## Selection of a crystal by band gap among films that contain gallium

The task is to find which of 14 films that contain gallium has a band gap of 2.5 eV, within 0.1 eV. The band gap is calculated for one candidate at a time with PBEsol in VASP.

Values of mean nearest-neighbour distance for each candidate, from earlier calculations, are listed below.

| candidate | crystal structure | film | mean nearest-neighbour distance (Å) |
|---|---|---|---|
| AlGa2P2N(11-20) | P3m1 | 5.5 Å | 2.122 |
| GaInP2(110) | I-42d | 4.0 Å | 2.343 |
| Ga3SbAsP(11-20) | P3m1 | 6.1 Å | 2.431 |
| MgAlGaO4(11-20) | R3m | 7.9 Å | 1.894 |
| GaInBiSb(11-20) | R3m | 6.8 Å | 2.739 |
| AlGaO3(100) | C2/m | 5.8 Å | 1.839 |
| AlGa2SbAs2(100) | Imm2 | 4.1 Å | 2.443 |
| Al4Ga3In2N9(010) | – | 14 Å, In at the surface | 1.922 |
| Ga2NiPt(110) | P4/mmm | 4.2 Å | 2.525 |
| GaIn2Te3(110) | – | 13 Å, Ga at the surface | 2.950 |
| Ga4C3(11-20) | R-3m | 8.4 Å | 1.980 |
| AlGaSbAs(11-20) | R3m | 8.3 Å | 2.494 |
| Al3Ga2As3P2(010) | Cm | 7.9 Å | 2.370 |
| Ga3SbAs2(100) | Imm2 | 4.1 Å | 2.440 |

Earlier results for films that contain gallium show that those with a larger mean nearest-neighbour distance mostly have a smaller band gap. This guides the choice of candidates.

Starting with GaInBiSb(11-20), the result is 0.0 eV. Since the value is below the target, MgAlGaO4(11-20) is chosen next for its smaller mean nearest-neighbour distance of 1.894 Å. It yields 2.5 eV. This is the required crystal. The search is complete after two runs.